**Screening crystals that contain aluminium for a chosen effective hole mass**

The aim was to find, among 8 crystals that contain aluminium, one whose effective hole mass is 0.270 mₑ to within 0.020 mₑ. I used AM05 in SIESTA and calculated one candidate at a time.

The table below lists the band gap of each candidate, taken from earlier calculations.

| candidate | structure | band gap (eV) |
|---|---|---|
| Al2GaInP4 | R3m | 1.22 |
| ScAl2In3N6 | P31m | 1.39 |
| AlN | wurtzite | 4.24 |
| Na2AlGaS4 | I-4 | 3.17 |
| Al6GaAs6P | Cm | 1.47 |
| AlCd2CuTe4 | I-42m | 0.91 |
| AlIn2As3 | Imm2 | 0.40 |
| NaAlCd2Te4 | I-42m | 1.27 |

Among crystals that contain aluminium, earlier results show that those with a larger band gap mostly have a larger effective hole mass. I used this to guide the choice.

1. I started with ScAl2In3N6, which gives 0.566 mₑ.
2. That is too high, so I turned next to a crystal with a smaller band gap: AlIn2As3, whose band gap is 0.40 eV. It gives 0.077 mₑ.
3. The linear estimate from the last two results is a band gap of about 0.79 eV. Among the remaining crystals, AlCd2CuTe4 with 0.91 eV is nearest, and its result is 0.219 mₑ.
4. A straight line through the last two results puts the target at a band gap of about 1.09 eV. Of the remaining candidates, Al2GaInP4 comes closest (1.22 eV), and it gives 0.297 mₑ.

After four runs, the search ends without a match. From the results so far and the rule that guided the search, I expected the wanted crystal to have a band gap between 0.91 eV and 1.22 eV, but none of the untried candidates falls in that range. The closest result was that of Al2GaInP4, at 0.297 mₑ.